Solution sheet: strain along [1-100] under uniaxial stress and the density of HfB2 (P6/mmm)

For HfB2 (P6/mmm), the density should be 11.10 g/cm³, within 0.01 g/cm³. Which strain along [1-100] under uniaxial stress gives this? MACE-MPA-0 calculations in MACE are used to find out. We can run the calculation at 0, +1, +2 and +3 % only.

The calculation at +3 % comes first. It gives 10.89 g/cm³. The result is too low. Recall that stretching a crystal usually lowers its density. We therefore try +1 % and get 11.02 g/cm³. A straight line through the last two runs reaches the target at about -0.2 %. The nearest available setting is 0 %. It gives 11.09 g/cm³. This is within the tolerance of the target value. We stop here after three runs.